This search looks for the strain along [11-20] under uniaxial stress that gives SiSn (P-3m1) a volume per atom of 27.67 Å³, within 0.01 Å³. All runs use CHGNet 0.3.0 in the chgnet package. Only a fixed set of settings is available for runs, namely -2, -1, 0, +1 and +2 %.

The first result, at 0 %, is 27.63 Å³. Running +2 % next gives 27.70 Å³. The choice of side comes from the fact that stretching a crystal usually gives it more volume, and the value before it was too low. A linear estimate from the last two runs gives about +1.1 %. The nearest setting we can use is +1 %, and it gives 27.67 Å³. That lands within the tolerance, so we are done after three runs.